Of 11 crystals of three elements, I want the one whose minimum direct gap is 4.4 eV, within 0.2 eV. Calculations with HSEsol in VASP are done for one candidate at a time. The structures used here come from earlier relaxations with rVV10.

Each candidate's mean atomic mass is already available and appears in the table below.

```
candidate  structure  mean atomic mass (u)
ZrSeS           P3m1                  67.4
WMoS4          P-6m2                  68.0
GeBi2Te4        R-3m                 143.0
H3CI          P2_1/c                  28.4
SnSb2Te4        R-3m                 124.7
H3CBr         P2_1/c                  19.0
W3MoSe8        P-6m2                 106.6
GeSnF4          P2_1                  44.6
WMo3Te8         Pmm2                 124.4
PtSn3S8        P-3m1                  67.3
WMoTe4         P-6m2                 131.7
```

Earlier results for crystals of three elements show that those with a higher mean atomic mass mostly have a smaller minimum direct gap. This guides the choice of the next candidate.

I start with GeBi2Te4, which gives 0.8 eV.

The result is below the target. I turn to a crystal with a lower mean atomic mass, PtSn3S8 (67.3 u), which gives 2.0 eV.

Too low, so I pick H3CBr, whose mean atomic mass is lower at 19.0 u. Its result is 5.6 eV.

A straight line through the last two results puts the target at a mean atomic mass of about 35.1 u. Of those left, H3CI comes nearest (28.4 u). It gives 4.4 eV.

The search is complete after four runs, since this crystal is the one that was looked for.